# Screening crystals that contain copper by band gap

Which of 15 crystals that contain copper has a band gap of 3.2 eV, within 0.1 eV? We calculate the band gap for one candidate at a time, with HSE12 in VASP. r2SCAN provides the relaxed structures. The calculations here start from them. Each candidate comes with a known mean atomic mass, listed below.

| candidate | mean atomic mass (u) |
|---|---|
| Cu2HgGeTeS3 (Cm) | 78.0 |
| Cu2HgGeTe2S2 (Fmm2) | 90.0 |
| Al2CuAsSe2 (I-4m2) | 58.4 |
| AlCuSeS (P-4) | 50.4 |
| Cu2HgSnSe3S (Cm) | 89.4 |
| Cu2HgSnSe2S2 (Fmm2) | 83.6 |
| AlCuTeS (P-4) | 62.5 |
| ZrZnCu2Se4 (I-42m) | 74.9 |
| CuBSe2 (I-42d) | 58.1 |
| Zn2Cu4GeSnSe8 (Amm2) | 75.5 |
| Al3Cu2 (P-3m1) | 41.6 |
| Cu2HgGeTe4 (I-42m) | 113.8 |
| Cu2HgSnS4 (I-42m) | 71.8 |
| Cu2HgGeS4 (I-42m) | 66.1 |
| Cu2HgSnSeS3 (Cm) | 77.7 |

The choice follows a trend from earlier results for crystals that contain copper: a higher mean atomic mass mostly comes with a smaller band gap.

The first candidate is Zn2Cu4GeSnSe8. Its band gap comes out as 1.0 eV. The value falls short. We choose AlCuSeS, whose mean atomic mass of 50.4 u is lower. The calculation yields 3.2 eV. This is within the tolerance of the target, and the search stops after two runs.